# Finding the pressure that gives ZrTi5 (P-6m2) a target volume per atom

This work finds, by PBEsol calculations with GPAW, the pressure for which the volume per atom of ZrTi5 (P-6m2) equals 16.34 Å³ to within 0.10 Å³. The accessible settings are limited to 0, 5, 10 and 20 GPa.

Initially, at 0 GPa, the value is 17.62 Å³.

Physical reasoning sets the next step: pressure lowers the volume per atom. As the value is too high, the search continues at 5 GPa and obtains 16.92 Å³.

From a straight line through the two latest results, the target lies near 9.1 GPa. We use 10 GPa, the closest setting, and obtain 16.32 Å³.

The result agrees with the target of 16.34 Å³ within the tolerance, and the search is complete.